We search 14 films with (100) faces for one with a work function of 4.29 eV, within 0.08 eV, and calculate each candidate in turn with LDA in the unnamed plane-wave code.

The following table gives the mean nearest-neighbour distance of the candidates, taken from earlier calculations.

| candidate | crystal structure | film | mean nearest-neighbour distance (Å) |
|---|---|---|---|
| TaRe(100) | Cmmm | 6.3 Å | 2.562 |
| Mn2SeO3(100) | – | 9 Å, Se at the surface | 1.927 |
| Li2FeNiO4(100) | I-4m2 | 5.9 Å | 1.881 |
| Bi2SeO2(100) | I4/mmm | 5.8 Å | 2.369 |
| WMoSi4(100) | Cmmm | 6.7 Å | 2.530 |
| Ti2Ta3NbSi6(100) | – | 10 Å, Nb at the surface | 2.540 |
| Ta5W7Mo2(100) | – | 11 Å, Mo at the surface | 2.659 |
| Ni4Si2GeSn(100) | – | 9 Å, Sn at the surface | 2.311 |
| Si2Pb3C(100) | I-4m2 | 4.1 Å | 2.399 |
| TiW(100) | Cmmm | 4.7 Å | 2.578 |
| Ti3Ir3S2O10(100) | – | 10 Å, S at the surface | 1.983 |
| V2CuO6(100) | P-1 | 6.7 Å | 1.714 |
| Mn2SO3(100) | – | 9 Å, S at the surface | 1.893 |
| TiCoNiSi6(100) | I4mm | 5.4 Å | 2.306 |

The choice of candidates follows earlier results for films with (100) faces, in which those with a larger mean nearest-neighbour distance mostly show a smaller work function. The first candidate is Li2FeNiO4(100), and its work function comes out as 4.42 eV. The result is too high. Next comes Mn2SeO3(100), whose mean nearest-neighbour distance is larger at 1.927 Å, and it yields 5.40 eV. For Mn2SeO3(100), the value goes the wrong way, which shows that the mean nearest-neighbour distance is not all that counts. Since the value is too high, we try Bi2SeO2(100), which has a larger mean nearest-neighbour distance (2.369 Å). It gives 4.41 eV. Fitting a straight line to the last two results gives about 2.423 Å for the mean nearest-neighbour distance. The closest candidate left is Si2Pb3C(100) (2.399 Å), which yields 4.68 eV. The result for Si2Pb3C(100) moves away from the target, against the rule of thumb, so the mean nearest-neighbour distance does not decide everything. We need a lower result, so we take Ti2Ta3NbSi6(100), with a larger mean nearest-neighbour distance of 2.540 Å. The calculation gives 4.33 eV. This crystal matches the target of 4.29 eV, and the search ends.